The aim was to find the pressure at which the volume per atom of Zr2TiGeO8 (Cm) reached 12.011 Å³, within 0.070 Å³. This was answered with PBEsol calculations in SIESTA. Runs were possible only at the following settings: 0, 5, 10, 15 and 20 GPa.

The search began at 0 GPa, which gave 13.156 Å³. With the value so far too high, the search moved to the side indicated by the physics, because pressure lowers the volume per atom. The run at 5 GPa gave 12.752 Å³.

The last two runs, joined by a straight line, met the target near 14.2 GPa. The next run used 15 GPa, as near as was available, and gave 12.057 Å³. The result fell within the tolerance, and no further runs were needed.